## Screening crystals of 5 elements for a target minimum direct gap

This search covers 11 crystals of 5 elements. The target minimum direct gap is 0.79 eV, within 0.10 eV. Candidates are calculated one after the other with PBE in GPAW 26.7.0. These calculations start from structures relaxed with another method, r2SCAN.

The candidates, with their known mean atomic mass:

| candidate | structure | mean atomic mass (u) |
|---|---|---|
| Zn2CdHgTe2Se2 | Cmm2 | 107.11 |
| Rb2SnI4BrCl | I4mm | 101.40 |
| MgZn2CdTe2Se2 | Cmm2 | 85.08 |
| Zr2Hf4SiGeO16 | P-4m2 | 52.21 |
| Ba2SrSi6N2O12 | P3 | 32.64 |
| Hf4SiGeSn2O16 | P-4m2 | 54.50 |
| MgCdSiGeO6 | R3 | 33.34 |
| CsRbSiI5Br | Imm2 | 106.76 |
| K2SnI4BrCl | I4mm | 91.10 |
| BaSrZrHfO6 | F-43m | 59.07 |
| MgHfCdGeO6 | R3 | 48.38 |

Among crystals of 5 elements, a higher mean atomic mass mostly goes with a smaller minimum direct gap, according to earlier results. We use this to choose the next candidate.

The first candidate, Zn2CdHgTe2Se2, gives 0.20 eV. The result is too low. Next is a crystal with a lower mean atomic mass: Rb2SnI4BrCl, with 101.40 u. It gives 0.49 eV. A linear estimate places the target near a mean atomic mass of 95.49 u. The next candidate is K2SnI4BrCl (91.10 u), the closest of those remaining, with a result of 0.54 eV. A straight line through the last two results puts the target at a mean atomic mass of about 39.60 u. Closest among those left is MgCdSiGeO6 (33.34 u), which gives 2.80 eV. A straight line through the last two results puts the target at a mean atomic mass of about 84.71 u. Of the candidates left, MgZn2CdTe2Se2 comes nearest with 85.08 u, and it gives 0.95 eV. Search ended. Based on the results so far and the search rule, the wanted crystal should have a mean atomic mass between 85.08 u and 91.10 u. No untried candidate lies in this range. The closest result was that of MgZn2CdTe2Se2, with 0.95 eV.